The volume per atom of CdSnO3 (C2/m) is to be brought to 13.66 Å³ (tolerance 0.02 Å³) by varying the biaxial strain in the (001) plane. Each run uses PBEsol in VASP 6.6.1. The calculations can be done at -3.6, -2.4, -1.2 and 0 % and at no other settings.

Initial setting 0 %. Result: 13.97 Å³.

Value too high at this point. Because stretching a crystal usually gives it more volume, the correction points toward -1.2 %. Run at -1.2 %: 13.87 Å³.

A straight line through the last two runs reaches the target at about -3.7 %. Nearest available setting -3.6 %: 13.65 Å³.

That meets the target 13.66 Å³ within tolerance. Search stopped after three runs.